The question is which of 12 crystals that contain chromium has a maximum zone-centre phonon frequency without LO shift of 233.8 cm⁻¹, within 20.0 cm⁻¹. I calculated the maximum zone-centre phonon frequency without LO shift one candidate at a time with SevenNet-l3i5 in SevenNet. Here is the volume per atom for each candidate, taken from earlier calculations:

```json
[
  {"candidate": "MnCrAs2", "structure": "Pmc2_1", "volume per atom (Å³)": 14.65},
  {"candidate": "CrMoC2", "structure": "Pmm2", "volume per atom (Å³)": 9.48},
  {"candidate": "NbCrC", "structure": "P4/nmm", "volume per atom (Å³)": 11.92},
  {"candidate": "CrNiTe2", "structure": "Imm2", "volume per atom (Å³)": 20.16},
  {"candidate": "CrAl5CuW", "structure": "P4/mmm", "volume per atom (Å³)": 14.28},
  {"candidate": "ZrCrN2", "structure": "P-3m1", "volume per atom (Å³)": 10.69},
  {"candidate": "CrGe2Se3", "structure": "Immm", "volume per atom (Å³)": 21.25},
  {"candidate": "Hf2Nb2CrC5", "structure": "R3m", "volume per atom (Å³)": 11.32},
  {"candidate": "ZnCr4GeC2", "structure": "P-6m2", "volume per atom (Å³)": 11.12},
  {"candidate": "TiCrCN", "structure": "R3m", "volume per atom (Å³)": 9.43},
  {"candidate": "Hf2TiCrN4", "structure": "Pmm2", "volume per atom (Å³)": 10.66},
  {"candidate": "Cr2Al", "structure": "I4/mmm", "volume per atom (Å³)": 12.61}
]
```

I chose the next candidate using a trend from earlier results: for crystals that contain chromium, a larger volume per atom mostly means a lower maximum zone-centre phonon frequency without LO shift.

The first candidate is CrMoC2, and its maximum zone-centre phonon frequency without LO shift comes out as 626.5 cm⁻¹.

With the value too high, the next candidate is CrNiTe2, with a larger volume per atom (20.16 Å³). It yields 208.9 cm⁻¹.

To bring the value up, MnCrAs2 is chosen for its smaller volume per atom (14.65 Å³). Result: 239.8 cm⁻¹.

That matches 233.8 cm⁻¹, so this is the crystal I was after, found in three runs.